## Finding the pressure that gives TaPb2BiO6 (P4/mmm) a target volume per atom

For TaPb2BiO6 (P4/mmm), we seek the pressure at which the volume per atom equals 15.156 Å³ within 0.040 Å³, using PBEsol calculations in CP2K. For reference, the available settings are 0, 2, 4, 6 and 8 GPa, and no others.

The first run, at 0 GPa, gives 15.430 Å³.

The value so far is too high. Since pressure lowers the volume per atom, the next run moves to 4 GPa, which gives 14.952 Å³.

From the last two runs, a linear estimate gives roughly 2.3 GPa. The next run is at 2 GPa, the nearest available setting, with a result of 15.180 Å³.

The result meets the target within the tolerance, which ends the search after three runs.

Below, the runs described in this text are set out in the order they were done.

```
pressure (GPa)	volume per atom (Å³)
0	15.430
4	14.952
2	15.180
```